## Finding the share of C replaced by Ge that gives SiC (wurtzite) its wanted mean nearest-neighbour distance

For SiC (wurtzite), we search for the share of C replaced by Ge that brings the mean nearest-neighbour distance to 2.19 Å, within 0.03 Å. Each run uses r2SCAN in the unnamed plane-wave code. Only the settings 0, 16.7, 50, 83.3 and 100 % are available for a run, and the search stays within them.

Starting at 100 %, we find 2.40 Å. The search starts at the end of the available range, but the value there is too high. As a result, every remaining candidate lies on one side, and 50 % comes next. It yields 2.03 Å.

A linear estimate from the last two runs puts the target near 72 %. We run the nearest available setting, 83.3 %, and obtain 2.19 Å. This lies within the tolerance, so the search stops after three runs.